How the biaxial strain in the (001) plane changes the density of Cu3Au (Cu3Au type)

We want the density of Cu3Au (Cu3Au type) to equal 12.28 g/cm³, within 0.01 g/cm³. The setting we vary is the biaxial strain in the (001) plane. Each run is an EAM calculation in LAMMPS. Only the following settings can be chosen for a run: 0, +1.2, +2.4 and +3.6 %.

The first run is at 0 %. It gives 12.35 g/cm³. The current value is too high. Here the physics helps, since stretching a crystal usually lowers its density. The next setting is therefore +2.4 %. It gives 12.22 g/cm³. A straight line through the two latest points crosses the target at roughly +1.3 %. So we go to +1.2 %, the nearest setting. This gives 12.28 g/cm³. The result is close enough to the target of 12.28 g/cm³. We can stop the search now.

Let us gather all the runs in one place. The table below shows them in the order they were made.

\begin{tabular}{lr}
\hline
strain (\%) & density (g/cm³) \\
\hline
0 & 12.35 \\
2.4 & 12.22 \\
1.2 & 12.28 \\
\hline
\end{tabular}